The search runs over 8 films with (101) faces that contain gold. The target surface energy is 0.457 J/m², within 0.080 J/m². One candidate at a time gets a PBEsol calculation in the unnamed plane-wave code.

We start from what earlier calculations give us. That is the mean nearest-neighbour distance of every candidate, listed below.

\begin{tabular}{lrrr}
\hline
candidate & crystal structure & film & mean nearest-neighbour distance (Å) \\
\hline
RbIn2Au4(101) & I4/mcm & 9.1 Å & 2.813 \\
TiAu4(101) & I4/m & 10.1 Å & 2.734 \\
Sc3AuRu2(101) & P4/mmm & 12.3 Å & 2.660 \\
V8Au(101) & I4/mmm & 8.7 Å & 2.415 \\
Tl2Au(101) & I4/mcm & 6.7 Å & 2.837 \\
Nb8Au(101) & I4/mmm & 12.7 Å & 2.724 \\
Zr4AgAu(101) & P4/mmm & 12.5 Å & 2.942 \\
AgAu(101) & P4/mmm & 9.4 Å & 2.854 \\
\hline
\end{tabular}

Among films with (101) faces that contain gold, earlier results link the two properties. A larger mean nearest-neighbour distance mostly comes with a lower surface energy. That guides the next choice. The first candidate is V8Au(101). Its surface energy comes out at 2.777 J/m². The value is above the target. Next comes a crystal with a larger mean nearest-neighbour distance: Tl2Au(101), at 2.837 Å. Its result is 0.455 J/m². This meets 0.457 J/m² within the tolerance. So the search has found its crystal.